The volume per atom of KBH4 (F-43m) as a function of strain along [110] under uniaxial stress

The question is at which strain along [110] under uniaxial stress the volume per atom of KBH4 (F-43m) reaches 12.487 Å³, within 0.010 Å³. Calculations with PBE in VASP 6.6.1 answer it. Calculations are available only at -2, -1, 0, +1 and +2 %, so the answer must be chosen from these settings.

The first run, at +1 %, gives 12.636 Å³. The value so far is too high. Since stretching a crystal usually gives it more volume, the next run uses 0 %, which gives 12.575 Å³. From a linear estimate based on the last two runs, the target should lie near -1.4 %. The run at -1 %, the nearest available setting, gives 12.515 Å³. A further step in the same direction, to -2 %, gives 12.456 Å³, the last one having fallen short of the target. Neither -2 % nor -1 % reaches 12.487 Å³ within the tolerance, although their results enclose it and the two settings are neighbours. The better of them is -1 %, giving 12.515 Å³. A straight line between their results meets the target at about -1.5 %.